### Searching crystals of three elements for a target minimum direct gap

The task is to pick out, from 11 crystals of three elements, one with a minimum direct gap of 1.568 eV within 0.050 eV. The candidates are calculated singly with revTPSS in VASP. The crystal structures were relaxed beforehand with rev-vdW-DF2. Here is the mean atomic mass of each candidate, which we already know:

```
candidate  structure  mean atomic mass (u)
MgGe3O4         P4mm                 38.27
WMoO4          P-6m2                 57.30
WMoO6           Amm2                 46.97
W4Te7Se         P3m1                142.29
MgSn3O4         P4mm                 55.55
MgPb3O4         P4mm                 88.74
MgSn2Se3      P4/nmm                 83.11
MoTeSe            Pm                100.84
AlB2N3          Cmcm                 15.10
Pt3GeO4           Cm                 90.23
MoTeSe         P-3m1                100.84
```

For crystals of three elements, past results suggest that a smaller minimum direct gap usually comes with a higher mean atomic mass. We pick candidates with that in mind. The search opens with Pt3GeO4. Its minimum direct gap is 0.270 eV. The value is too low, so we went for AlB2N3, which has a lower mean atomic mass of 15.10 u. It gives 2.663 eV. Going by a linear estimate from the last two results, the target lies at a mean atomic mass of about 49.48 u. The best match left is WMoO6 at 46.97 u, giving 0.938 eV. A linear estimate from the last two results points to a mean atomic mass near 35.33 u. The nearest remaining candidate is MgGe3O4 (38.27 u), which gives 1.597 eV. So this is the crystal we were looking for, and the search ends after four runs.